At which biaxial strain in the (0001) plane does the band gap of MnS (R-3m) come to 0.428 eV, within 0.020 eV? Calculations with PBEsol in GPAW 26.7.0 are used to answer this. Only the following settings can be computed: 0, +1.2, +2.4 and +3.6 %.

At 0 %, the first calculation gives 0.322 eV.

Starting from an extreme setting gave a value that is too low. That leaves settings on one side only, and the next run, with +2.4 %, gives 0.550 eV.

From a straight line through the two latest points, the target lies at about +1.1 %. At +1.2 %, the nearest setting, the result is 0.441 eV.

This meets the target within the tolerance. The search ends after three runs.